# Strain along [0001] under uniaxial stress needed for a target uniaxial stress of In3As2P (P3m1)

For In3As2P (P3m1), the uniaxial stress depends on the strain along [0001] under uniaxial stress. Runs with PBE in VASP find the strain along [0001] under uniaxial stress that gives 1.7 GPa, within 0.2 GPa. The choice of setting is limited to -2, -1, +1 and +2 %.

The first run, at +1 %, gives 0.9 GPa. The value so far is too low. Since more stretching needs more tensile stress, the next setting is +2 %. It gives 1.7 GPa. The setting +2 % gives 1.7 GPa, which meets the target. The search used two runs.